### A target minimum direct gap among crystals that contain sulfur

The question is which of 11 crystals that contain sulfur has a minimum direct gap of 2.14 eV. A tolerance of 0.10 eV is allowed. Each candidate is calculated one at a time with r2SCAN in the unnamed plane-wave code. Earlier calculations give the formation energy of each candidate. The table lists these values.

| candidate | structure | formation energy (eV/atom) |
|---|---|---|
| ZnAlAsS | R3m | −0.81 |
| Zn5Se4S | R3m | −0.87 |
| AlGaIn2S4 | I-42m | −0.81 |
| La4CdS6O | P6_3mc | −2.43 |
| Lu4S5O | C2 | −2.51 |
| Mg2PbSe2S | P-3m1 | −1.20 |
| MgAu2SiSe3S | Cm | −0.49 |
| Pb2SeS | P4mm | −0.68 |
| MgPbS2 | I4/mcm | −1.01 |
| NaBiS2 | P-6m2 | −0.53 |
| MgGeS3 | R-3 | −0.77 |

Earlier results for crystals that contain sulfur show a pattern. Those with a higher formation energy mostly have a smaller minimum direct gap. This guides the choice.

We start with La4CdS6O. The result is 2.83 eV.

Too high. The next candidate needs a higher formation energy. We take Mg2PbSe2S, at −1.20 eV/atom. The result is 2.17 eV.

This crystal fits. The search is complete after two runs.